At which biaxial strain in the (010) plane does the Fermi velocity of IrRu3 (Pmm2) come to 5.642 ×10⁵ m/s, within 0.010 ×10⁵ m/s? This is determined with WC in GPAW. The structures had been relaxed with r2SCAN before these calculations. Runs exist for -1.5, -0.75, 0, +0.75 and +1.5 % and for no other setting.

We start at -0.75 %, which gives 5.812 ×10⁵ m/s. This exceeds the target, and a single point does not show which way to move. A run at +0.75 % gives 5.710 ×10⁵ m/s. A straight line through the last two runs reaches the target at about +1.75 %. The nearest available setting, +1.5 %, gives 5.636 ×10⁵ m/s. This meets the target within tolerance, which ends the search.